At which pressure does the volume per atom of WC (WC type) reach 10.223 Å³, within 0.020 Å³? This is answered with PBE calculations in Quantum ESPRESSO 7.5. Runs are available only at 0, 4, 8 and 12 GPa.

The search begins at 0 GPa, with a result of 10.530 Å³. The result so far is too high, and pressure lowers the volume per atom. This points to 4 GPa, which gives 10.424 Å³. From a straight line through the two latest results, the target is expected near 11.6 GPa. At 12 GPa, the nearest setting available, the result is 10.227 Å³. This is within tolerance. The search ends.